Target: lattice parameter c of ZnHgS2 (R3m) equal to 19.79 Å, tolerance 0.02 Å. Variable: pressure. Method: PBE. Program: SIESTA. Runs are available only at the following settings: 0, 2, 4 and 6 GPa.

First run: setting 0 GPa, result 20.12 Å.

Because pressure usually shortens the lattice parameters, and the value obtained so far is too high, the search moves to 4 GPa. This run gives 19.80 Å. The result agrees with the target of 19.79 Å within the tolerance. The search is complete after two runs.